This entry records a search for the pressure that brings the density of CdPbSe2 (P4mm) to 7.91 g/cm³, with a tolerance of 0.08 g/cm³. Each run uses r2SCAN+rVV10 in the unnamed code. Runs can be carried out at 0, 1, 2 and 4 GPa, and nowhere in between.

The first run, at 0 GPa, gives 7.17 g/cm³.
At this stage the result is too low. It is known that pressure raises the density, so the search moved to 1 GPa, which gave 7.42 g/cm³.
A linear estimate from the last two runs puts the target at roughly 3.0 GPa. The closest setting available is 2 GPa, and it gives 7.64 g/cm³.
On a linear estimate from the two latest runs, the target lies near 3.2 GPa. The nearest setting is 4 GPa, giving 8.06 g/cm³.
The search stops here with no setting inside the tolerance. Between the neighbouring settings 2 GPa and 4 GPa the result passes 7.91 g/cm³, and a straight line through the two results reaches it at roughly 3.3 GPa. The closest actual result is that of 4 GPa, 8.06 g/cm³.